## Selection from crystals of space group P-6m2 by maximum zone-centre phonon frequency without LO shift

Here the question is which of 12 crystals of space group P-6m2 reaches a maximum zone-centre phonon frequency without LO shift of 561.54 cm⁻¹ within 10.00 cm⁻¹, answered by calculating one candidate at a time with PET-OMat-S in UPET 0.3.1.

Each candidate's volume per atom has been obtained in earlier calculations. The values are summarised in the following table.

| candidate | volume per atom (Å³) |
|---|---|
| TiNbC2 | 11.3 |
| Y2MgSe4 | 32.5 |
| ZrPd6Si3Ge3 | 16.2 |
| Ni2HgSn | 17.6 |
| TiNi6Si4 | 12.0 |
| TaNi6W | 12.1 |
| Co6NiAg | 11.7 |
| LaCeRu2Sn2 | 23.1 |
| ZnCo4Pb | 13.6 |
| AgAu2Bi | 23.7 |
| HfTaN2 | 11.1 |
| CoNi4Cu5 | 11.2 |

Earlier results for crystals of space group P-6m2 show that those with a larger volume per atom mostly have a lower maximum zone-centre phonon frequency without LO shift. This trend guided the choice of candidates.

1. For AgAu2Bi, the first candidate, the result is 152.65 cm⁻¹.
2. Since the value is below the target, the next choice is HfTaN2, whose volume per atom is smaller at 11.1 Å³. The result is 557.05 cm⁻¹.

This matches 561.54 cm⁻¹ within the tolerance, and the search ends with this crystal.